We want to find, among 12 crystals that contain aluminium, one whose volume per atom is 29.22 Å³ to within 0.70 Å³. Each candidate is calculated in turn with PBEsol in GPAW.

For guidance, the table below gives the known mean atomic mass of each candidate.

```
candidate       structure  mean atomic mass (u)
Al9AgIrRu            P4mm                  53.7
TiAl3              P4/mmm                  32.2
Li2AlGa2As           P3m1                  42.5
Al3InSb4            I-42m                  85.4
ScAlBi2O6            C2/m                  58.6
Al2NiCu            P4/mmm                  44.1
Mn4Al5Co           P4/mmm                  41.4
MgZn2Al3Sb3Te3         Cm                  82.0
LiAlH4             I4_1/a                   6.3
AlGaTeS2             Pmm2                  57.7
Al2Ga2BiSb3          Pmm2                  96.0
AlCo2Cu            P4/mmm                  52.1
```

For crystals that contain aluminium, earlier results suggest that the mean atomic mass and the volume per atom mostly rise together, so those with a higher mean atomic mass tend to have a larger volume per atom. This guides the choice.

Starting with ScAlBi2O6, the volume per atom is 12.42 Å³. Because the result is too low, we choose Al2Ga2BiSb3 next, whose mean atomic mass of 96.0 u is higher. Its value is 29.53 Å³. With this result the search is complete, as this crystal is the one we set out to find.